A volume per atom of 29.02 Å³, to within 0.20 Å³, is sought among 11 crystals of space group Cm that contain sulfur. Each candidate in turn is calculated with Stillinger-Weber in LAMMPS.

The table below gives the known mean atomic mass of each candidate.

\begin{tabular}{lr}
\hline
candidate & mean atomic mass (u) \\
\hline
Hg2TeS & 140.2 \\
Hg4TeS3 & 128.3 \\
Zn4Hg4Se3S5 & 91.3 \\
Cd2SeS & 84.0 \\
Zn6Te5S & 88.5 \\
Zn4SeS3 & 54.6 \\
Cd2HgSeS2 & 94.8 \\
Zn3Cd5S8 & 63.4 \\
Hg4Se3S & 133.9 \\
Zn4Cd2Se3S3 & 68.3 \\
Zn3HgS4 & 65.6 \\
\hline
\end{tabular}

Earlier results for crystals of space group Cm that contain sulfur show that those with a higher mean atomic mass mostly have a larger volume per atom. This trend, which holds for crystals of space group Cm that contain sulfur, guides the choice of candidates. The search starts with Zn3Cd5S8, which gives 22.83 Å³. This is too low, so the next candidate has a higher mean atomic mass: Hg4TeS3, with 128.3 u. It gives 27.00 Å³. Since the result falls short of the target, Hg2TeS is chosen next for its higher mean atomic mass of 140.2 u. Its value is 29.03 Å³. Being within the tolerance, this crystal satisfies the search, and no further candidates are examined.